The question addressed here was at which biaxial strain in its plane the maximum atomic spin moment of Ga2FeS4 (single layer) would equal 3.216 μB to within 0.008 μB. It was answered with PBEsol calculations in GPAW. The grid of settings comprised 0, +0.75, +1.5 and +2.25 % only.

The first run, at +0.75 %, gave 3.162 μB. The value was too low. To establish which way to proceed, a second run was carried out at +1.5 %, with the result 3.212 μB. The value was within the tolerance, and the search was complete after two runs.